## Selection of a crystal with a chosen maximum atomic spin moment from crystals with the half-Heusler structure

Candidates from a set of 8 crystals with the half-Heusler structure are calculated in turn, with r2SCAN in GPAW 26.7.0, until one has a maximum atomic spin moment within 0.10 μB of 3.66 μB. The crystal structures were relaxed beforehand with PBEsol. Earlier calculations give the density of states near the Fermi level for every candidate. The values are as follows.

```
candidate  DOS within 0.2 eV of the Fermi level (states/eV per atom)
CoNiSi                                                          1.19
MnCoSb                                                          0.56
CoRuSi                                                          0.67
MnNiSb                                                          0.25
HfCoSi                                                          0.87
NiMoSi                                                          0.44
VNiSi                                                           1.11
CoMoSi                                                          1.00
```

For crystals with the half-Heusler structure, earlier results indicate that the maximum atomic spin moment is mostly smaller where the density of states near the Fermi level is higher. This serves as a guide. The search starts with VNiSi, which gives 0.91 μB. Since the value is too low, the search moves to a lower density of states near the Fermi level. NiMoSi, with 0.44 states/eV per atom, gives 1.32 μB. To raise the value, a candidate with a lower density of states near the Fermi level is taken: MnNiSb, at 0.25 states/eV per atom. The result is 3.78 μB. The search ends without a match. From the results so far and the rule guiding the search, the wanted crystal should have a density of states near the Fermi level between 0.25 states/eV per atom and 0.44 states/eV per atom. None of the untried candidates falls in that interval. The closest result was that of MnNiSb, at 3.78 μB.